**Screening crystals with the Heusler structure that contain palladium for a given formation energy**

The search covers 8 crystals with the Heusler structure that contain palladium, with the goal of a formation energy of -0.1846 eV/atom to within 0.0300 eV/atom. Candidates are calculated one by one with PBEsol as implemented in Quantum ESPRESSO 7.5.

From earlier calculations, the volume per atom is known for every candidate. The values are shown below.

| candidate | volume per atom (Å³) |
|---|---|
| TiAlPd2 | 14.75 |
| Al2CdPd | 16.09 |
| YPd2Sn | 18.73 |
| MgZnPd2 | 14.43 |
| TiPd2Ir | 14.76 |
| ZnCu2Pd | 12.66 |
| HfAlPd2 | 16.00 |
| ZrAlPd2 | 16.25 |

Earlier results for crystals with the Heusler structure that contain palladium show that those with a larger volume per atom mostly have a lower formation energy. This guides the choice of candidates.

The calculation for TiPd2Ir, the first candidate, gives -0.2318 eV/atom. Since the result is below the target, a crystal with a smaller volume per atom is chosen next. This is MgZnPd2, whose volume per atom is 14.43 Å³, and its result is -0.6464 eV/atom. Contrary to the rule of thumb, MgZnPd2 gives a value further from the target. This shows that the volume per atom does not decide the outcome alone, and the search goes on. Because the last result is too low, the search moves to a crystal with a smaller volume per atom, namely ZnCu2Pd (12.66 Å³). The result is -0.1718 eV/atom. This crystal meets the target of -0.1846 eV/atom within the tolerance, and the search ends after three runs.